Screening of crystals that contain bismuth for a given Fermi velocity

Among 14 crystals that contain bismuth, a crystal with a Fermi velocity of 4.88 ×10⁵ m/s, within 0.30 ×10⁵ m/s, is sought. Candidates are calculated one after another with LDA (VWN), using FLEUR MaX-R8.1. The crystal structures had been relaxed with PBEsol beforehand. The following table lists the candidates with their previously known mean atomic mass.

```json
[
  {"candidate": "BiP (WC type)", "mean atomic mass (u)": 119.98},
  {"candidate": "GaBiSbP (Pmm2)", "mean atomic mass (u)": 107.86},
  {"candidate": "LuBi (rock salt)", "mean atomic mass (u)": 191.97},
  {"candidate": "PdBi (NiAs type)", "mean atomic mass (u)": 157.70},
  {"candidate": "LaBi (rock salt)", "mean atomic mass (u)": 173.94},
  {"candidate": "MnBiSeS (P3m1)", "mean atomic mass (u)": 93.74},
  {"candidate": "ScBi (rock salt)", "mean atomic mass (u)": 126.97},
  {"candidate": "InBi (Pmmn)", "mean atomic mass (u)": 161.90},
  {"candidate": "BaBi3 (Cu3Au type)", "mean atomic mass (u)": 191.07},
  {"candidate": "AgBiTe2 (R-3m)", "mean atomic mass (u)": 143.01},
  {"candidate": "NiReBi (half-Heusler)", "mean atomic mass (u)": 151.29},
  {"candidate": "InBi (R-3m)", "mean atomic mass (u)": 161.90},
  {"candidate": "PtBi (NiAs type)", "mean atomic mass (u)": 202.03},
  {"candidate": "Ni2BiBr (P-4m2)", "mean atomic mass (u)": 101.57}
]
```

Earlier results for crystals that contain bismuth show that those with a higher mean atomic mass mostly have a higher Fermi velocity. This guides the choice of candidates.

The first crystal taken up is BaBi3, and its Fermi velocity is found to be 8.16 ×10⁵ m/s.

The result lies above the target. Moving to a lower mean atomic mass, the next candidate is NiReBi (151.29 u), which gives 1.61 ×10⁵ m/s.

A straight line through the last two results puts the target at a mean atomic mass of about 171.15 u. Of the remaining candidates, LaBi comes closest (173.94 u), and it gives 4.97 ×10⁵ m/s.

This crystal is therefore the one sought, and the search ends here.